**Worked problem: a target formation energy among crystals of space group P4mm**

Using MACE-MPA-0+D3(BJ) in MACE, candidates among 14 crystals of space group P4mm are calculated one by one until one has a formation energy within 0.09 eV/atom of −2.85 eV/atom.

For each candidate, earlier calculations provide the volume per atom:

| candidate | volume per atom (Å³) |
|---|---|
| ZnSnO2 | 16.5 |
| SrCaTi2O6 | 11.8 |
| Li2ICl | 22.7 |
| HfTiPb2O6 | 13.6 |
| SrTi2PbO6 | 12.3 |
| CdPbO2 | 17.9 |
| LiBiSe2 | 24.3 |
| In2IBrO2 | 20.7 |
| NaZr2BiO6 | 14.8 |
| ZrHfPb2O6 | 14.6 |
| NaHf2BiO6 | 14.1 |
| CaSn3Pb2O9 | 13.7 |
| BaSrTi2O6 | 12.5 |
| CaSnO3 | 13.5 |

For crystals of space group P4mm, earlier results suggest that a larger volume per atom mostly comes with a higher formation energy. The candidates are picked with this in mind. The search begins with LiBiSe2, which gives −0.72 eV/atom. That is too high, so a crystal with a smaller volume per atom comes next: NaZr2BiO6, with a volume per atom of 14.8 Å³. It gives −2.71 eV/atom. A straight line through the last two results puts the target at a volume per atom of about 14.1 Å³. Of the crystals left, NaHf2BiO6 comes nearest (14.1 Å³) and gives −2.86 eV/atom. Here the crystal meets the target of −2.85 eV/atom, and no further candidates need checking.